### Tuning the density of GaInTe2 (I222) through the biaxial strain in the (001) plane

Using UPET with PET-MAD-S 1.6, we search for the biaxial strain in the (001) plane at which the density of GaInTe2 (I222) equals 5.99 g/cm³ to within 0.01 g/cm³. We are restricted here to a fixed set of settings, namely -4.5, -3, -1.5 and 0 %.

A first run at 0 % gives a value of 5.90 g/cm³.
The result is too low. Physics helps with the next choice here: stretching a crystal usually lowers its density. Following this, we move to -1.5 %, which gives 6.00 g/cm³.
The result is within the tolerance of the target value, so no further runs are needed. In total the search took two runs.